## Searching among crystals that contain indium for a given effective hole mass

One of 12 crystals that contain indium is wanted whose effective hole mass is 0.6 mₑ within 0.1 mₑ. The effective hole mass comes from RPBE runs in SIESTA, one crystal per run. Relaxation of the structures had been done earlier, with PBEsol.

Earlier calculations give the following minimum direct gaps for the candidates.

| candidate | structure | minimum direct gap (eV) |
|---|---|---|
| In3BiO6 | R3 | 2.4 |
| YSc2InN4 | I-4m2 | 0.8 |
| ScGaInN3 | P3m1 | 1.9 |
| Sc3InO6 | Cm | 3.8 |
| AlGaIn4P6 | P3m1 | 0.7 |
| Al5In2As7 | I-4m2 | 1.4 |
| AlIn2AsP2 | P3m1 | 1.0 |
| MgAlInO4 | R3m | 2.9 |
| AlGa2InS6 | R3 | 1.4 |
| Sc2Al3In3O12 | R3 | 3.3 |
| AlGa4InP6 | R3 | 1.5 |
| AlGa2In2N5 | R3m | 0.7 |

Guide for the choice: in earlier results for crystals that contain indium, the effective hole mass was mostly larger where the minimum direct gap was larger. We start with Sc3InO6 and obtain 3.1 mₑ. Above the target. Next is AlGa4InP6, whose minimum direct gap is smaller at 1.5 eV, with a result of 0.3 mₑ. Linear estimate: minimum direct gap ≈ 1.7 eV. Closest remaining candidate: ScGaInN3, at 1.9 eV. Result: 0.7 mₑ. It meets the target 0.6 mₑ, and the search ends with this crystal.